## Target density of ZrO2 (Pca2_1): search over pressure

For ZrO2 (Pca2_1), the pressure is varied until the density is 5.97 g/cm³ within 0.01 g/cm³. All runs use r2SCAN in the unnamed plane-wave code. Runs are possible only at the following settings: -1, 0, 3 and 7 GPa.

A first run at 0 GPa yields 5.99 g/cm³.

So far the result is too high, and because pressure raises the density, the search moves to -1 GPa: 5.96 g/cm³.

This is within the tolerance. The search is complete after two runs.